### Screening crystals that contain palladium for a target maximum atomic spin moment

Among 11 crystals that contain palladium, one with a maximum atomic spin moment of 2.534 μB, within 0.090 μB, is sought. Candidates are calculated one at a time with LDA in VASP 6.6.1. Earlier calculations give the following values of mean nearest-neighbour distance for the candidates:

```
candidate,structure,mean nearest-neighbour distance (Å)
Fe3Pd,R-3m,2.4894
Mn6GaPdN2,Fm-3m,1.9983
FePd,P4/mmm,2.6176
Fe3CoNiPd,P4mm,2.4222
Fe3Co4Pd4Pt,Pmm2,2.5573
Mn2CoPd,Pmmm,2.4696
MnFe2Ni8Pd,Pmmm,2.4359
Ni3Pd,Pmm2,2.4627
Ni5Pd2,C2/m,2.4243
Fe2Co2Pd,I4mm,2.4119
Fe3CoPd8,P2/m,2.5991
```

In earlier results for crystals that contain palladium, the maximum atomic spin moment is mostly larger where the mean nearest-neighbour distance is larger. Candidates are chosen accordingly.

The search starts with Ni3Pd, whose maximum atomic spin moment comes out as 0.668 μB. To bring the value up, FePd with a larger mean nearest-neighbour distance (2.6176 Å) is calculated next: 2.726 μB. By a straight line through the last two results, the target lies at a mean nearest-neighbour distance of about 2.6031 Å. Fe3CoPd8 (2.5991 Å) is nearest and yields 3.068 μB. Contrary to the rule of thumb, the value for Fe3CoPd8 departs from the target. Other factors than mean nearest-neighbour distance matter, and the search goes on. Since the value is too high, the search moves to a smaller mean nearest-neighbour distance: Fe3Pd (2.4894 Å), giving 2.561 μB. With the result inside the tolerance of the target, this crystal is the one sought. The search took four runs.